# Screening crystals with the Heusler structure by their transverse speed of sound

The task is to find, among 12 crystals with the Heusler structure, one with a transverse speed of sound of 1.40 km/s (within 0.09 km/s). Candidates are calculated one by one using r2SCAN in GPAW. Earlier calculations give the volume per atom for each candidate:

| candidate | volume per atom (Å³) |
|---|---|
| Li2TlPb | 21.397 |
| LiIn2Rh | 16.954 |
| LiSc2Rh | 17.617 |
| LiGa2Co | 12.347 |
| CsNa2Sb | 32.861 |
| Cs2BrCl | 38.076 |
| LiMgPd2 | 14.495 |
| MnCo2Ge | 11.556 |
| NbAlRu2 | 14.617 |
| Hf2CoPd | 17.178 |
| AlRu2Mo | 14.122 |
| CsNa2Bi | 34.583 |

For crystals with the Heusler structure, the volume per atom and the transverse speed of sound have mostly moved in opposite directions in earlier results. So we pick candidates with that in mind.

1. We start with MnCo2Ge and get 3.50 km/s.
2. The last result sits above the target. Next comes CsNa2Sb, with its larger volume per atom of 32.861 Å³, and it gives 1.52 km/s.
3. Drawing a straight line through the last two results, the target should lie near a volume per atom of 34.152 Å³. The closest remaining candidate is CsNa2Bi (34.583 Å³), which gave 1.36 km/s.

This crystal meets the target, and we stop.